Shear modulus across crystals that contain indium: search for a target value

Among 9 crystals that contain indium, we look for a shear modulus of 19 GPa, to within 3 GPa, running SevenNet-l3i5 in SevenNet 0.13.0 for one candidate after another. The formation energy of each candidate is known from earlier calculations, as listed below.

| candidate | structure | formation energy (eV/atom) |
|---|---|---|
| Ga4InN5 | Imm2 | -0.36 |
| Sr4InAuN2 | Amm2 | -0.58 |
| AlGaIn2Te3Se | Immm | -0.26 |
| AlGaIn3P3N2 | Cm | -0.21 |
| GaInAs2 | P-4m2 | -0.28 |
| InCuAu2 | P3m1 | 0.06 |
| Al2In3As3P2 | Cm | -0.36 |
| AlGaInN3 | P2_1 | -0.62 |
| InAg9SnSb | P4mm | 0.00 |

The choice is guided by earlier results for crystals that contain indium: where the formation energy is higher, the shear modulus is mostly lower.

Starting with AlGaInN3 gives 80 GPa. That is too high, so a crystal with a higher formation energy is next: InAg9SnSb, whose formation energy is 0.00 eV/atom. It gives 11 GPa. Below target, so the search moves to a lower formation energy: AlGaIn2Te3Se at -0.26 eV/atom gives 19 GPa. Target reached: AlGaIn2Te3Se gives 19 GPa, close enough to 19 GPa, after three runs in all.